ZnSiN2 (R-3m): choosing the pressure to reach a target lattice parameter c

The target is a lattice parameter c of 14.8131 Å for ZnSiN2 (R-3m), with a tolerance of 0.0080 Å. We vary the pressure and calculate each setting with PBEsol in VASP. Keep in mind that calculations can be run only at 0, 2, 4, 6 and 8 GPa, so the answer has to be one of these settings.

The search begins at 0 GPa, with a result of 14.9009 Å. The result so far is too high, and pressure usually shortens the lattice parameters. On that basis the search continues with 4 GPa, which returns 14.8152 Å. With this result inside the tolerance, the search is complete. It took two runs in total.